## Share of Si replaced by Sn needed for a given density of SiC (wurtzite)

This search looks for the share of Si replaced by Sn at which SiC (wurtzite) has a density of 6.476 g/cm³, within 0.100 g/cm³. Each run uses PBEsol in the unnamed code. Runs are available only at 0, 33.3, 50, 83.3 and 100 %.

The first setting is 0 %. It gives 3.220 g/cm³. The starting setting was the most extreme one available. Its value fell short of the target. Settings on the far side do not exist, so the search moved the other way. With 33.3 %, the value is 4.903 g/cm³. From a straight line through the last two runs, the target lies at about 64 %. At 50 %, the nearest setting, the result is 5.528 g/cm³. A straight line through the last two runs reaches the target at about 75 %. The nearest available setting is 83.3 %. It gives 6.476 g/cm³. No further runs are needed. The tolerance is met.